This part of the work searches over pressure for CaMoO3 (cubic perovskite) until its mean nearest-neighbour distance matches 2.109 Å to within 0.002 Å, using r2SCAN calculations in VASP. We can carry out the calculations at 0, 3, 6 and 12 GPa, and at no other settings.

First up is the run at 3 GPa, which gives 2.118 Å. So far the result is too high. Since pressure usually brings the atoms closer together, we moved to 6 GPa next, and that gave 2.109 Å. With that inside the tolerance, we can stop. The search used two runs altogether.